# Finding the biaxial strain in the (001) plane that gives Ba2ScNbO6 (P4/mmm) a chosen volume per atom

Our task is to find the biaxial strain in the (001) plane at which Ba2ScNbO6 (P4/mmm) has a volume per atom of 13.292 Å³, within 0.030 Å³. Calculations with PBEsol, run in Quantum ESPRESSO 7.5, will answer it. We can carry out runs at -3, -2, -1 and 0 % and at no other settings.

Our first calculation is made at -2 %. It gives 13.464 Å³. So far the value is too high. Physics gives a clear hint here: stretching a crystal usually gives it more volume. Following that hint, we move to -3 % and obtain 13.286 Å³. The search is finished, since this value is close enough to 13.292 Å³. It took two runs. Between the runs, interpolation gives about -2.97 % as the setting for exactly 13.292 Å³.